Among 12 crystals that contain ruthenium, we seek one whose density of states near the Fermi level equals 0.63 states/eV per atom within 0.03 states/eV per atom. The density of states near the Fermi level is computed with LDA in Elk 10.4.9, for a single candidate per run. The crystal structures had been relaxed with r2SCAN before these calculations. Before the search, the mean atomic mass of each candidate is available. The values are these:

| candidate | structure | mean atomic mass (u) |
|---|---|---|
| IrRuO4 | Cmmm | 60 |
| RuW | Cmmm | 142 |
| ZrRuSi | P-62m | 73 |
| TiCo3Ru3Mo | P4mm | 78 |
| Ni2PtRuSi4 | Pm | 66 |
| Nb3Ru | Fm-3m | 95 |
| NbRu | Cmmm | 97 |
| TaRu | Cmmm | 141 |
| Al5Ni3CuRu | P4mm | 48 |
| RuMo | CsCl type | 99 |
| NbAlRhRu | P4mm | 81 |
| TiRuCN | R3m | 44 |

To guide the choice, we rely on a trend seen in earlier results for crystals that contain ruthenium: where the mean atomic mass is higher, the density of states near the Fermi level is mostly higher as well.

The first calculation, for NbRu, gives 1.05 states/eV per atom. Too high. The next candidate should have a lower mean atomic mass, so we take ZrRuSi, whose mean atomic mass is 73 u. Result: 0.46 states/eV per atom. From a linear estimate through the two most recent results, the target should lie at a mean atomic mass of about 80 u. The next candidate is NbAlRhRu, with 81 u, and it gives 0.65 states/eV per atom. This crystal is therefore the one we were looking for, and the search ends after three runs.